An electron affinity of 4.6 eV, within 0.1 eV, is the target of this search among 12 films with (11-20) faces. For each candidate, the electron affinity is obtained from a separate PBE+D3(BJ) calculation in CP2K 2026.2. The crystal structures used here had been relaxed beforehand with PBE. For each candidate, the band gap obtained in earlier calculations is shown below.

```
candidate          crystal structure                   film  band gap (eV)
ZnCdO2(11-20)                    R3m                  3.4 Å            1.6
ZnHgS2(11-20)                    R3m                  6.0 Å            1.5
GaAlSb2(11-20)                   R3m                  8.8 Å            0.7
GaInAsN(11-20)                   R3m                  5.6 Å            0.2
ZnHgSe2(11-20)                  P3m1                  6.3 Å            1.5
Al3B3PN5(11-20)                    –  9 Å, P at the surface            1.7
ZnCdSe2(11-20)                  P3m1                  4.2 Å            2.4
Ga4CdAs4Se(11-20)                R3m                  8.2 Å            1.1
HgZnTe2(11-20)                   R3m                  9.1 Å            1.0
Al4GaAs5(11-20)                  R3m                  8.1 Å            1.2
AlBN2(11-20)                       –  9 Å, N at the surface            2.5
Al3As2P(11-20)                  P3m1                 10.0 Å            0.9
```

In earlier results for films with (11-20) faces, the electron affinity is mostly smaller when the band gap is larger. The selection of candidates is based on this.

The first candidate is ZnHgS2(11-20), for which an electron affinity of 4.4 eV is obtained. A smaller band gap is sought in the next candidate because the last result lies below the target. This leads to Al4GaAs5(11-20), with 1.2 eV, which gives 4.2 eV. The result for Al4GaAs5(11-20) moved away from the target, contrary to the rule of thumb, which shows that the band gap is not the only factor. The search is continued. A smaller band gap is sought in the next candidate because the last result lies below the target. This leads to Al3As2P(11-20), with 0.9 eV, which gives 4.6 eV. This crystal is therefore accepted as the one looked for, and the search is concluded.